The target is a minimum direct gap of 1.88 eV for K6ZnTe4 (P6_3mc), with a tolerance of 0.01 eV. The setting varied is biaxial strain in the (0001) plane. Each run is an AM05 calculation in SIESTA 5.4.2. The crystal structures had been relaxed with PBE before these calculations. The settings that can be computed are -2, -1, 0, +1 and +2 %.

The first calculation is done at 0 %. It gives 1.82 eV. The value is below the target. A second run at +2 % is needed to find the direction. It gives 1.70 eV. By a straight line through the last two results, the target lies at about -1.0 %. -1 % is the nearest setting that can be used. It gives 1.89 eV. This lies close enough to the target of 1.88 eV. The search stops after three runs.